A crystal with the wanted effective electron mass among crystals that contain arsenic

Which of 14 crystals that contain arsenic has an effective electron mass of 1.344 mₑ, to within 0.020 mₑ? I answer it with PBE+D3 in GPAW, one candidate after another. The structures come from an earlier relaxation with PBEsol, not with the method used here. From earlier calculations, the candidates have the following values of band gap.

```
candidate    structure  band gap (eV)
Ca3AsCl3         Pm-3m           1.76
GaIn2AsP2           Cc           0.69
AlGaIn2As3P         Cm           0.55
B2SbAs             R3m           0.70
TlAsO4             I-4           1.75
In3AsP2         Cmc2_1           0.41
AlGa2As2P        I-4m2           1.39
GaIn5As2P4          P1           0.48
Ga5InAs2P4          P1           1.02
BiAsO4             I-4           3.37
Al4Ga4AsP7        P3m1           1.18
In4AsP3           P3m1           0.36
In4AsP3             Cm           0.38
Ga2In2AsP3          Pm           0.65
```

Among crystals that contain arsenic, a larger band gap mostly goes with a larger effective electron mass, according to earlier results. That guides which candidate I try. For In4AsP3 (P3m1), the first candidate, the effective electron mass comes out at 0.037 mₑ. Too low, so I move to a larger band gap. BiAsO4 has 3.37 eV and comes out at 1.330 mₑ. This lies within the tolerance, so the search ends with this crystal after two runs.